**Screening films that contain oxygen for a required electron affinity**

Target: an electron affinity of 3.68 eV, within 0.10 eV. Candidates: 13 films that contain oxygen. Method: PBE in CP2K, one crystal per run. The band gaps of the candidates, known from earlier calculations, are as follows:

```
candidate       crystal structure                   film  band gap (eV)
ZrTiO4(100)                  C2/m                  5.1 Å            2.3
CeO2(111)                fluorite                 12.5 Å            1.8
CO2(001)                 P4_12_12                 12.7 Å            5.6
Mg5ZnO6(10-10)               P31m                  9.9 Å            2.8
Ba2YNbO6(110)               Fm-3m                  9.0 Å            2.3
HfSnO4(010)                  Cmmm                 10.3 Å            1.0
In2O3(0001)                  R-3c                  9.7 Å            1.3
Mg2ZnO3(100)                 C2/m                 12.8 Å            2.4
YTaO4(001)                   P2_1                  5.4 Å            2.5
Hf3W2O10(001)                   –  8 Å, W at the surface            0.4
HgWTeO6(100)              P-42_1m                 10.6 Å            2.4
GeSnO4(001)                P2_1/c                  7.7 Å            1.1
ZnO(001)                rock salt                  8.5 Å            0.6
```

Among films that contain oxygen, a larger band gap has mostly gone with a smaller electron affinity in earlier results, and this guides which candidate to try next.

The calculation for ZnO(001), our first candidate, returns 4.59 eV.

Too high. We move to a crystal with a larger band gap, namely In2O3(0001) (1.3 eV), which gives 5.27 eV.

With In2O3(0001), the value moved further from the target, which the rule of thumb did not predict. Band gap alone is not enough, so we keep searching. Since the value is too high, the next choice is Mg5ZnO6(10-10), whose band gap of 2.8 eV is larger. It yields 2.79 eV.

That is below the target, so the next candidate should have a smaller band gap: CeO2(111), whose band gap is 1.8 eV. It gives 4.49 eV.

That is above the target, so the next candidate should have a larger band gap: YTaO4(001), whose band gap is 2.5 eV. It gives 1.05 eV.

Too low. We move to a crystal with a smaller band gap, namely ZrTiO4(100) (2.3 eV), which gives 3.61 eV.

That meets the requirement, and this crystal is the one the search was after. The search took six runs.